Task: find the biaxial strain in the (110) plane at which the density of SrAl4 (I4/mmm) reaches 2.93 g/cm³, within 0.01 g/cm³. Calculations use PW91 in SIESTA 5.4.2. We can run at -1.5, 0, +1.5 and +3 % and at no other setting.

We begin at 0 % and get 2.88 g/cm³. The last result was too low. The next step follows because stretching a crystal usually lowers its density. It is -1.5 %, which gives 2.94 g/cm³. That meets the target of 2.93 g/cm³ within the tolerance. No further runs are needed.